The question here is which of 10 crystals of the CsCl type that contain copper has a Fermi velocity of 2.4 ×10⁵ m/s, within 0.4 ×10⁵ m/s. The Fermi velocity is calculated with r2SCAN in VASP, one candidate at a time. Earlier calculations give the volume per atom for every candidate, as follows:

| candidate | volume per atom (Å³) |
|---|---|
| HfCu | 16.6 |
| CuSn | 18.4 |
| CuSi | 13.2 |
| MgCu | 15.1 |
| CoCu | 11.2 |
| CdCu | 15.7 |
| VCu | 12.7 |
| CuIr | 12.9 |
| TiCu | 14.4 |
| NbCu | 15.0 |

Among crystals of the CsCl type that contain copper, a larger volume per atom has mostly gone with a higher Fermi velocity in earlier results. That helped decide which candidate to try. The first calculation, for CuIr, gave 3.2 ×10⁵ m/s. The value is too high, so the next choice was VCu, whose volume per atom is smaller at 12.7 Å³. It came out at 2.2 ×10⁵ m/s. That matches the target of 2.4 ×10⁵ m/s within the tolerance, so this is the crystal I was looking for. It took two runs to find it.